# Matching a target volume per atom within a set of crystals of space group P-3m1

The question here is which of 10 crystals of space group P-3m1 has a volume per atom of 20.226 Å³ to within 0.300 Å³. We calculate the volume per atom candidate by candidate with PBEsol, using VASP.

Below, the candidates are listed together with their known mean atomic mass.

```
candidate,mean atomic mass (u)
Ba2NbSbSe6,96.3
CuAu2,152.5
Ba3Ta2SnO9,69.1
NbAl2Ru3,75.0
In3Ag2,112.0
TiCrSb2,85.8
Mn3FeTe4,91.4
Ti2TaC2N,52.5
CrW2,139.9
Ag8OF3,78.0
```

We are guided by earlier results for crystals of space group P-3m1, in which a higher mean atomic mass mostly came with a larger volume per atom. Calculating Ba3Ta2SnO9 first, we find a volume per atom of 15.321 Å³. The value lies below the target, so we move to Ba2NbSbSe6, whose higher mean atomic mass of 96.3 u should help. It gives 28.787 Å³. A straight line through the last two results puts the target at a mean atomic mass of about 79.0 u. Of the candidates left, Ag8OF3 comes nearest, with 78.0 u, and it gives 14.187 Å³. Drawing a straight line through the last two points, we expect the target at a mean atomic mass of roughly 85.6 u. TiCrSb2, at 85.8 u, is the nearest of those remaining and gives 20.251 Å³. This meets the target of 20.226 Å³ within the tolerance, so the search ends with this crystal.